I looked for the pressure at which ZnGeN2 (Ima2) has a volume per atom of 11.8 Å³, allowing 0.2 Å³ either way, and used r2SCAN in VASP 6.6.1 for every run. The settings are limited to 0, 5, 10, 15 and 20 GPa, so any run has to use one of them.

At 0 GPa, the first run gave 13.5 Å³. The value so far is too high. Since pressure lowers the volume per atom, I moved to 5 GPa, which gave 12.6 Å³. The last two runs put the target at about 9.4 GPa on a straight line. At 10 GPa, the nearest available setting, I got 11.9 Å³. Since this lies within the tolerance, no further runs were needed. The search took three runs in total.